Locating the biaxial strain in the (001) plane that sets the in-plane stress of Rb3KNi2O4 (Amm2)

We sought the biaxial strain in the (001) plane at which the in-plane stress of Rb3KNi2O4 (Amm2) reaches 0.457 GPa, within 0.100 GPa, using PBE calculations in the unnamed code. The calculations are limited to -2.4, -1.2, +1.2 and +2.4 %.

The first run, at -1.2 %, gave -0.520 GPa.
So far the result is too low. It is known that more stretching needs more tensile stress. The search therefore moves to +1.2 %. There the value is 0.474 GPa.
This lies within the tolerance of the target value. No further runs are needed.
Interpolating between the runs, exactly 0.457 GPa would be reached at about +1.16 %.